Selecting from crystals of space group P-3m1 by c-axis phonon-limited resistivity at 300 K

Question: which of 11 crystals of space group P-3m1 has a c-axis phonon-limited resistivity at 300 K of 16 μΩ cm, within 1 μΩ cm? The c-axis phonon-limited resistivity at 300 K is calculated one candidate at a time with PBEsol in the unnamed plane-wave code. Each candidate's Drude plasma energy is already known from earlier calculations, as listed below.

\begin{tabular}{lr}
\hline
candidate & Drude plasma energy (eV) \\
\hline
Ti3C2N & 5.098 \\
CuIr & 6.358 \\
Al3CoNi2 & 5.620 \\
NbAl2Ru3 & 3.720 \\
Al3NiRu2 & 5.007 \\
CdAg2Au & 7.836 \\
HfNb2C3 & 5.418 \\
In3Ni2 & 5.160 \\
Ti2NbC3 & 5.036 \\
Sc3Sb2S & 3.295 \\
Ir3Si2 & 6.378 \\
\hline
\end{tabular}

Among crystals of space group P-3m1, a higher Drude plasma energy has mostly gone with a lower c-axis phonon-limited resistivity at 300 K in earlier results. The search uses this to pick candidates. Sc3Sb2S is calculated first and gives 68 μΩ cm. Too high. Ir3Si2, whose Drude plasma energy is 6.378 eV, is higher in Drude plasma energy and gives 5 μΩ cm. A straight line through the last two results puts the target at a Drude plasma energy of about 5.840 eV. Nearest remaining: Al3CoNi2 (5.620 eV), which gives 9 μΩ cm. Too low, so a crystal with a lower Drude plasma energy is next: Ti3C2N (Drude plasma energy 5.098 eV). It gives 15 μΩ cm. That is within the tolerance around the target of 16 μΩ cm, so this crystal is the answer. The search took four runs.